We sought the share of Ag replaced by Pd at which CoAg (R-3m) had a net spin moment per atom of 0.907 μB, within 0.010 μB, and answered the question with WC in SIESTA. Before these calculations, the structures had been relaxed with a different method, PBEsol. Only the settings 0, 25, 50, 75 and 100 % were open to calculation.

A first run was made at 100 %. It gave 1.068 μB. The first run used the extreme setting at one end of the available range, and its value was already too high. Only settings on one side of it could therefore bring the value down, and the next run used 75 %, which gave 0.993 μB. A linear estimate from the last two runs placed the target near 46 %. The run was made at the nearest available setting, 50 %, and gave 0.962 μB. The last two runs, joined by a straight line, pointed to about 6 %. The next run was therefore made at 0 %, the nearest setting available, and gave 0.843 μB. A straight line through the two most recent runs met the target at roughly 27 %. Since 25 % was the nearest available setting, it was taken next. It gave 0.906 μB. It fell within the tolerance, so the search stopped at this point.

For reference, every run of this search is collected below in chronological order.

\begin{tabular}{lr}
\hline
share replaced (\%) & net moment per atom (μB) \\
\hline
100 & 1.068 \\
75 & 0.993 \\
50 & 0.962 \\
0 & 0.843 \\
25 & 0.906 \\
\hline
\end{tabular}